Among 13 crystals that contain zinc, I looked for one with a band gap of 2.342 eV, within 0.080 eV, calculating one at a time with PBE+D3 in CP2K 2026.2. All structures had been relaxed beforehand with PBE.

Below is the mean atomic mass of each candidate, which was known beforehand.

```
candidate           mean atomic mass (u)
Zn5Cd2Te6S (R3m)                      96
K4ZnP2 (R-3m)                         41
MgZnO2 (R-3m)                         30
ZnCdSe2 (P-4m2)                       84
Mg3Zn2O5 (Immm)                       28
MgZn3O4 (Amm2)                        36
Zn2Cd2Te3Se (Fmm2)                   102
Li2ZnCdP2 (R3m)                       42
ZnGeO3 (R3c)                          37
Cs2ZnPbBr6 (I4/m)                    102
Cs2CaZnBr6 (Fm-3m)                    85
Zn4SiGeO8 (I-4)                       35
ZnAs (Pbca)                           70
```

Among crystals that contain zinc, a higher mean atomic mass has mostly gone with a smaller band gap in earlier results. That steered which candidate I picked next.

The first candidate was ZnAs, and its band gap came out as 0.334 eV. To bring the value up, I chose MgZnO2, with a lower mean atomic mass of 30 u, and it gave 2.360 eV. Since this is within the tolerance, this crystal is the answer, found after two runs.